This section looks for one among 11 crystals of space group R-3m that contain oxygen with a band gap of 1.08 eV, within 0.20 eV. Candidates are calculated one at a time with PBEsol in Elk 10.4.9. The crystal structures had been relaxed with PBE before these calculations.

The table below lists the mean atomic mass of each candidate. These values are already known.

```
candidate	mean atomic mass (u)
LaOF	58
K2Sn2O3	52
KBiO2	70
LiAlO2	16
RbKSn2O3	59
CuBiO2	76
TlAuO2	108
NaTlO2	65
In2CO	64
Na2Sn2O3	47
AgBiO2	87
```

Earlier work on crystals of space group R-3m that contain oxygen gives a rule. A higher mean atomic mass mostly means a smaller band gap. The search follows this rule.

Na2Sn2O3 is the first candidate. Its band gap is 1.49 eV.

This is too high. So the next candidate should have a higher mean atomic mass. It is K2Sn2O3, with a mean atomic mass of 52 u. It gives 1.17 eV.

This crystal is the one sought. The search took two runs.